Adjustment of share of As replaced by Sb to reach the required lattice parameter a of ZnSiAs2 (I-42d)

For ZnSiAs2 (I-42d), the share of As replaced by Sb is varied until the lattice parameter a equals 5.7558 Å within 0.0200 Å. Each run is a PBEsol calculation in CP2K. The set of permitted settings is 0, 25, 50, 75 and 100 %. Runs outside this set are not possible.

Run 1 at 50 %: 5.8612 Å. Since the result exceeds the target and a single point gives no direction, a probe at 100 % follows. It returns 6.0946 Å.

A straight line through the last two runs reaches the target at about 27 %. The nearest available setting is 25 %, which gives 5.7508 Å. This is within tolerance of the target, and the search ends.

For reference, the runs described above are tabulated here in chronological order.

| share replaced (%) | a (Å) |
|---|---|
| 50 | 5.8612 |
| 100 | 6.0946 |
| 25 | 5.7508 |